We look for the biaxial strain in the (010) plane at which Al4Ga3As5P2 (Cm) has a band gap of 1.168 eV, within 0.030 eV, using r2SCAN+rVV10 in VASP. All calculations start from structures relaxed with PBEsol. Only the settings -3, -2, -1 and 0 % are available for runs.

The first run, at 0 %, gives 1.702 eV.
Starting from an extreme setting gave a value that is too high. That leaves settings on one side only, and the next run, with −1 %, gives 1.605 eV.
Still short of the target, so we move on to −2 %, which gives 1.401 eV.
A straight line through the last two runs reaches the target at about −3.1 %. The nearest available setting is −3 %, which gives 1.156 eV.
That meets the target: at −3 %, the result is 1.156 eV, after four runs in all.